## Share of N replaced by P and the Young's modulus of YN (rock salt): locating a target value

The task is to find the share of N replaced by P at which YN (rock salt) has a Young's modulus of 141 GPa. A deviation of 7 GPa is allowed. Each run is a calculation with PBE, done in Quantum ESPRESSO 7.5. Calculations are available only at 0, 25, 50, 75 and 100 %.

We start at 0 %. The result is 290 GPa.

Step 2. The value from the first run is too high. That run used an end setting, so all remaining settings lie on one side of it. We take 25 % next. The result is 229 GPa.

A linear estimate from the last two runs gives about 61 %. The nearest available setting is 50 %. There we get 188 GPa.

The last two runs define a straight line. On it, the target lies at roughly 79 %. The closest setting we can use is 75 %, which gives 162 GPa.

Fit a straight line to the last two points. The target falls at about 95 %. So the next run is at 100 %. It gives 144 GPa.

This is within the tolerance, so the search ends.

The next table sums up every run described above. The order is the order of the runs.

| share replaced (%) | Young's modulus (GPa) |
|---|---|
| 0 | 290 |
| 25 | 229 |
| 50 | 188 |
| 75 | 162 |
| 100 | 144 |